The question is which of 12 crystals of space group P-6m2 that contain nitrogen has a density of 4.23 g/cm³, within 0.20 g/cm³. I calculated the density with PBE+D3(BJ) in VASP 6.6.1, one candidate at a time.

Here are the candidates with their known mean atomic mass:

| candidate | mean atomic mass (u) |
|---|---|
| HgSnN2 | 86.8 |
| Ga6PN5 | 43.3 |
| TaMoN2Cl2 | 62.6 |
| BeSiN2 | 16.3 |
| AlIn3N4 | 53.4 |
| B6PN5 | 13.8 |
| AlP5N6 | 22.2 |
| ScNbI2N2 | 69.9 |
| WMoBr2N2 | 77.9 |
| InB2N3 | 29.7 |
| CaLuH2N | 46.2 |
| Al6PN5 | 21.9 |

Looking at earlier results for crystals of space group P-6m2 that contain nitrogen, those with a higher mean atomic mass tend to have a higher density. I used that to pick candidates.

The first calculation is for TaMoN2Cl2. It gives 7.40 g/cm³. Too high. Moving to a lower mean atomic mass, the next candidate is InB2N3 (29.7 u), which gives 4.24 g/cm³. This crystal fits 4.23 g/cm³, which means the search is over after two runs.